Which biaxial strain in the (0001) plane brings the in-plane stress of MgNi2Te3 (P6_322) to 1.3 GPa, within 0.2 GPa? HISS calculations in the unnamed code give the answer. We can run at -1.6, -0.8, +0.8 and +1.6 % only.

The search starts at -0.8 %, which gives -0.9 GPa. More stretching needs more tensile stress. With the current value too low, the next setting is +0.8 %, which yields 0.9 GPa. Right direction, not far enough. Next is +1.6 %, which gives 1.9 GPa. No setting meets the target 1.3 GPa. The neighbouring settings +0.8 % and +1.6 % bracket it without either result falling within tolerance, and +0.8 % comes closest with 0.9 GPa. Linear interpolation between them puts the target near +1.12 %.